# Lattice parameter b of Hf2WSiO8 (Pm) as a function of pressure

We determine, with vdW-DF-C09 calculations in SIESTA 5.4.2, the pressure that brings the lattice parameter b of Hf2WSiO8 (Pm) to 2.993 Å within 0.001 Å. Calculations are available only at 0, 1.5, 3 and 4.5 GPa.

A first calculation at 0 GPa gives 3.009 Å.

The value so far is too high. Since pressure usually shortens the lattice parameters, the next setting is 3 GPa, which gives 2.998 Å.

A linear estimate from the last two runs places the target near 4.4 GPa. The closest setting that can be run is 4.5 GPa, and it gives 2.993 Å.

The result lies within the tolerance, so the search stops here.

The complete sequence of runs described above is given in the following table.

```
pressure (GPa)  b (Å)
0               3.009
3               2.998
4.5             2.993
```